# Finding the biaxial strain in the (001) plane that gives MgZn2O3 (Cmc2_1) a target mean nearest-neighbour distance

The aim is to find the biaxial strain in the (001) plane at which MgZn2O3 (Cmc2_1) has a mean nearest-neighbour distance of 1.9891 Å, to within 0.0020 Å. Calculations use PET-MAD-S 1.6 in UPET 0.3.1. Only the settings -3, -1.5, 0, +1.5 and +3 % can be used.

First run: -3 %, giving 1.9448 Å. The current result is too low. It is known that stretching a crystal usually moves its atoms apart. This points to 0 %, which gives 1.9669 Å. A straight line through the last two runs reaches the target at about +3.0 %. The nearest available setting is +3 %. It gives 1.9886 Å. The result meets the target of 1.9891 Å within the tolerance. The search ends after three runs.